### Biaxial strain in the (001) plane needed for a chosen density in Zr2TiPtSi4 (Pm)

At which biaxial strain in the (001) plane does the density of Zr2TiPtSi4 (Pm) reach 6.557 g/cm³, within 0.005 g/cm³? We answer this with r2SCAN calculations in VASP. We can only run the calculations at -1, 0, +1 and +2 %.

A first calculation at 0 % returns 6.601 g/cm³. Because stretching a crystal usually lowers its density, a result that is too high calls for a move toward +2 %. That run gives 6.554 g/cm³. The value is close enough. The search ends after two runs.